For BiS2 (C2/m), we want the strain along [100] under uniaxial stress at which its transverse strain equals −0.3 % within 0.1 %. Runs with MACE-MPA-0+D3(BJ) in MACE settle this. The settings available for the runs were -1.6, -0.8, +0.8 and +1.6 %, and no others.

We start at −1.6 %, which gives 0.7 %.

The value so far is too high. Since a crystal that is stretched in one direction usually shrinks across it, the next setting should lie on the side that corrects this, so we try +0.8 %, which gives −0.3 %. The result is within the tolerance, so the search is complete after two runs in total.